At what strain along [0001] under uniaxial stress does the Fermi velocity of NbMoN2 (P-3m1) come to 5.858 ×10⁵ m/s, within 0.006 ×10⁵ m/s? To find out, calculations were run with PBE in ABINIT 10.8.3. Calculations are available only at the settings -3, -2, -1 and 0 %.

A first calculation at -2 % gives a value of 5.815 ×10⁵ m/s. This is too low. A single run does not show which way the setting should move, so a second run is made at 0 %. It gives 5.876 ×10⁵ m/s.

The last two results, joined by a straight line, point to about -0.6 %. Since the nearest available setting is -1 %, the next run is made there. It gives 5.860 ×10⁵ m/s. Since this value is within the tolerance of the target value, no further runs are needed.

The table below lists all runs described above, in the order in which they were carried out.

```
strain (%)  mean Fermi velocity (×10⁵ m/s)
-2                                   5.815
0                                    5.876
-1                                   5.860
```